Among crystals of space group R-3, a crystal with the wanted maximum zone-centre phonon frequency without LO shift

The task is to find, among 12 crystals of space group R-3, a crystal whose maximum zone-centre phonon frequency without LO shift lies within 40 cm⁻¹ of 390 cm⁻¹. Candidates are calculated one after the other with PET-OMAD-S in UPET.

Values of the mean nearest-neighbour distance for all candidates come from earlier calculations and are shown here.

| candidate | mean nearest-neighbour distance (Å) |
|---|---|
| LiW6Se8 | 2.53 |
| AlInSe3 | 2.57 |
| CrIn6O12 | 1.98 |
| LiNbO3 | 1.93 |
| ZrCu2WO6 | 1.96 |
| Li2NbSbSe6 | 2.57 |
| ScNbS3 | 2.49 |
| MgSiS3 | 2.34 |
| ZrMoH2O6 | 1.56 |
| ZrWH2O6 | 1.56 |
| Na2WSnO6 | 2.02 |
| MgSnO3 | 2.04 |

Since earlier results for crystals of space group R-3 show that those with a larger mean nearest-neighbour distance mostly have a lower maximum zone-centre phonon frequency without LO shift, the mean nearest-neighbour distance of each candidate offered a guide to where its maximum zone-centre phonon frequency without LO shift would lie. The first result is that of ZrMoH2O6: 1287 cm⁻¹. This is too high, so a crystal with a larger mean nearest-neighbour distance is next: LiW6Se8, whose mean nearest-neighbour distance is 2.53 Å. It gives 394 cm⁻¹. This is the crystal sought, since its result meets the target of 390 cm⁻¹.